The question is at what share of Se replaced by Te the longitudinal speed of sound of PbSe (rock salt) equals 3.228 km/s, give or take 0.010 km/s. Each run is a PBEsol calculation in Quantum ESPRESSO. The choice is limited to 0, 25, 50, 75 and 100 %. Settings in between can't be run.

Run one is at 100 % and yields 3.128 km/s.
We started at the end of the range, and the result came out too low. That leaves settings on one side only. Next is 75 %, which gives 3.175 km/s.
Going by a straight line through the last two results, the target should be near 47 %. At 50 %, the nearest setting, we get 3.227 km/s.
Close enough to the target of 3.228 km/s. The search ends after three runs.